## Determination of the share of Pb replaced by Cd that gives PbSe (rock salt) a specified volume per atom

The objective is a volume per atom of 26.750 Å³ for PbSe (rock salt), to within 0.300 Å³, by adjusting the share of Pb replaced by Cd. Each run is a PBE calculation in VASP. Only the following settings can be evaluated: 0, 25, 50, 75 and 100 %.

The search begins at 25 %, which gives 28.575 Å³.

This is above the target. As a single run does not show in which direction to move, a second run is made at 75 %. It gives 25.250 Å³.

A straight line through the last two runs reaches the target at about 52 %. The nearest available setting is 50 %, which gives 26.955 Å³.

The result agrees with the target of 26.750 Å³ within the tolerance, so no further runs are needed.